Question: at which thickness of a film with (100) faces does the work function of Sc4AlN5 (C2/m) reach 3.406 eV, within 0.010 eV? Calculations with PBEsol in VASP 6.6.1 answer it. The only available settings are 4.5, 9, 13.5 and 18 Å.

A first run at 13.5 Å yields 3.261 eV. The result is too low. To find the direction, a second run is made at 4.5 Å, which gives 3.536 eV. The results at 4.5 Å and 13.5 Å bracket the target. The next run, at 9 Å, gives 3.406 eV. The result is within tolerance, which ends the search after three runs.